For GaAlP2 (P-4m2), which biaxial strain in the (001) plane brings the mean nearest-neighbour distance to 2.3606 Å? We accept a result within 0.0010 Å. Calculations are done with PBEsol, using VASP. Only -3, -2, -1 and 0 % can be used as settings.

At -1 %, the first run gives 2.3527 Å.

The value so far is too low. Since stretching a crystal usually moves its atoms apart, the next setting is 0 %. It gives 2.3609 Å. The tolerance is met, and no further run is needed.